Which of 11 crystals of space group Fm-3m has an effective electron mass of 0.541 mₑ, within 0.010 mₑ? The effective electron mass is calculated for one candidate at a time with r2SCAN in the unnamed code.

Earlier calculations provide the band gap for all candidates, shown in the table.

```
candidate  band gap (eV)
Cs2LiSbI6           1.99
K2NaAlF6            8.19
TaAlPb2O6           3.21
Tl2SnCl6            2.95
K3MoI6              2.07
Rb2LiSbI6           1.97
CsTlCl3             1.25
Ba2TiPbO6           1.95
K2LiSbI6            1.96
Rb2SnCl6            3.05
CaSiF6              8.33
```

For crystals of space group Fm-3m, earlier results suggest that the effective electron mass is mostly larger where the band gap is larger. The choice of candidates follows this trend. For the first candidate, Ba2TiPbO6, the result is 0.371 mₑ. To bring the value up, a crystal with a larger band gap is chosen: Rb2SnCl6, at 3.05 eV. It gives 0.526 mₑ. A straight line through the last two results puts the target at a band gap of about 3.16 eV. Among the crystals left, TaAlPb2O6 comes nearest, at 3.21 eV, and gives 0.283 mₑ. The result for TaAlPb2O6 moved away from the target, against the rule of thumb, so the band gap is not all that counts. The search continues. Since the value is too low, the search turns to a larger band gap, choosing CaSiF6 (8.33 eV). It gives 0.632 mₑ. To bring the value down, a crystal with a smaller band gap is chosen: K2NaAlF6, at 8.19 eV. It gives 0.537 mₑ. With this result the target is met, and the search among the crystals is complete.